Selection of a crystal with a target formation energy from crystals that contain molybdenum

Among 12 crystals that contain molybdenum, a crystal is sought whose formation energy equals -0.4136 eV/atom to within 0.0400 eV/atom. Candidates are calculated one after the other with PBEsol in Quantum ESPRESSO.

The table below gives, for each candidate, the mean nearest-neighbour distance from earlier calculations.

| candidate | mean nearest-neighbour distance (Å) |
|---|---|
| TaMoC2 (C2/m) | 2.146 |
| Cr5Mo3 (P4/mmm) | 2.533 |
| NbRu2Mo (P4/mmm) | 2.733 |
| MoSiGe (P4mm) | 2.611 |
| InMo3Se3 (P6_3/m) | 2.692 |
| HfMoSi (Ima2) | 2.596 |
| WMoO6 (P-1) | 1.776 |
| WMo3 (P-1) | 2.710 |
| W3Mo2 (Fmmm) | 2.718 |
| W2MoS6O3 (Cmmm) | 2.113 |
| MgMoN2 (P6_3/mmc) | 2.116 |
| TiNi2MoSi2 (Pmc2_1) | 2.358 |

In earlier results for crystals that contain molybdenum, the mean nearest-neighbour distance and the formation energy mostly rise together: a larger mean nearest-neighbour distance goes with a higher formation energy. This is used to select candidates.

The first crystal calculated is TiNi2MoSi2, with the result -0.7441 eV/atom.

This is too low, so a crystal with a larger mean nearest-neighbour distance is taken next: HfMoSi, whose mean nearest-neighbour distance is 2.596 Å. It gives -0.5887 eV/atom.

As the value falls short of the target, the next candidate is chosen with a larger mean nearest-neighbour distance. This is InMo3Se3 (2.692 Å), which yields -0.4387 eV/atom.

The result matches the target of -0.4136 eV/atom, so this is the crystal that was looked for.